For Si4GeSnN8 (Pm), I searched for the biaxial strain in the (001) plane that brings the band gap to 2.59 eV ± 0.01 eV. All runs used PBE in GPAW. I can only run calculations at the following settings: 0, +0.8, +1.6 and +2.4 %.

The first run, at 0 %, gave 2.66 eV. I started at the end of the available range and got a value that was too high. That leaves only the settings on one side, and I continued with +0.8 %, which gave 2.59 eV. The result lies within the tolerance of the target, so no further runs are needed.